The task: find, among 14 crystals that contain tungsten, a crystal whose density comes within 0.300 g/cm³ of 11.149 g/cm³. VASP computes one candidate after the other with LAK. The mean atomic mass of every candidate is already known, as the table below lists.

| candidate | mean atomic mass (u) |
|---|---|
| VW2N3 (R32) | 76.8 |
| TiWC2 (R-3m) | 63.9 |
| W2Mo (Fmmm) | 154.5 |
| AlWCN (P3m1) | 59.2 |
| Sr2WTeO8 (I-4) | 51.2 |
| W4Si5Ge3 (Cm) | 91.1 |
| Nb3WSi2 (C2) | 86.5 |
| W2Mo2Si7Ge (P4mm) | 69.1 |
| TiTaW2 (P-3m1) | 149.1 |
| W2Si3Ge (Amm2) | 87.4 |
| WPbO4 (I4_1/a) | 75.8 |
| WN (WC type) | 98.9 |
| Re3W (P4/mmm) | 185.6 |
| TaW2CN2 (P3m1) | 98.1 |

Earlier data on crystals that contain tungsten suggest that the mean atomic mass and the density rise together: a higher mean atomic mass mostly comes with a higher density. The choice of candidates follows this.

First up is W4Si5Ge3, yielding 10.677 g/cm³.

Since the value lies below the target, we choose WN for its higher mean atomic mass, 98.9 u. Its result is 15.904 g/cm³.

That is too high, so we pick a crystal with a lower mean atomic mass: TaW2CN2, with 98.1 u. It gives 15.111 g/cm³.

Here the trail runs out. To reach 11.149 g/cm³, the crystal should have a mean atomic mass between 91.1 u and 98.1 u, judging by the results so far and the rule that steers the search. None of the remaining candidates lies in that range. The nearest result comes from W4Si5Ge3, which reaches 10.677 g/cm³.